### Minimum optical phonon frequency among crystals with the half-Heusler structure

Search across 11 crystals with the half-Heusler structure. Target minimum optical phonon frequency: 200.45 cm⁻¹ ± 4.00 cm⁻¹. Each candidate is run with MACE-MPA-0 in MACE.

For each candidate, bulk modulus is already known from earlier calculations:

```
candidate,bulk modulus (GPa)
ZrPtGe,164
LuAuSn,95
LiTbSi,68
CdPtPb,55
PtGeAs,120
IrMoSi,269
VNiSi,168
ZrCoP,192
RuWSi,269
InNiSb,72
TiVSi,112
```

The choice follows a trend seen before in crystals with the half-Heusler structure. A higher bulk modulus there mostly means a higher minimum optical phonon frequency.

The first crystal calculated is CdPtPb, with a minimum optical phonon frequency of 92.47 cm⁻¹.

The result is below target, so ZrCoP, with a higher bulk modulus of 192 GPa, is next. It gives 245.28 cm⁻¹.

The last two points, joined by a straight line, reach the target at bulk modulus ≈ 152 GPa. Next ZrPtGe (164 GPa): 171.21 cm⁻¹.

Straight-line estimate for bulk modulus: 175 GPa. Of the remaining crystals, VNiSi (168 GPa) comes closest. Result 195.19 cm⁻¹.

After four runs, the search stops here. The trend in the results and the search rule place the wanted bulk modulus between 168 GPa and 192 GPa, and no untried crystal has a value there. The nearest was VNiSi's, at 195.19 cm⁻¹.